**Finding the right strain along [11-20] under uniaxial stress for the density of CoNiPt (P3m1)**

At what strain along [11-20] under uniaxial stress does the density of CoNiPt (P3m1) reach 14.12 g/cm³, within 0.01 g/cm³? Calculations with EAM in LAMMPS 22 Jul 2025 answer the question. Runs were possible at a fixed set of values, namely -0.75, 0, +0.75 and +1.5 %.

We start at 0 %. The result is 14.17 g/cm³. So far the value is too high. Physics tells us that stretching a crystal usually lowers its density. That points the search toward +1.5 %. The run there gives 14.12 g/cm³. That counts as a match for 14.12 g/cm³. The search stops after two runs.